**Setting the share of Ge replaced by Si to hit a target maximum zone-centre vibration frequency for Zr3Ge3N8 (C2)**

The maximum zone-centre vibration frequency of Zr3Ge3N8 (C2) should come to 920.1 cm⁻¹, within 5.0 cm⁻¹. I searched for the share of Ge replaced by Si that does this, using PET-OMat-S+D3(BJ) in UPET. The calculations can only be done at 0, 33.3, 66.7 and 100 %, so those are the values to pick from.

I started at 66.7 %. That gave 909.0 cm⁻¹.

The value was too low. With one point I didn't know the direction, so I tried 33.3 %. That gave 833.3 cm⁻¹.

That went the wrong way. So I tried 100 %, on the other side. It gave 920.6 cm⁻¹.

So 100 % does it, with 920.6 cm⁻¹. In total I needed three runs.

Interpolating between runs, exactly 920.1 cm⁻¹ would be reached at about 98.6 %.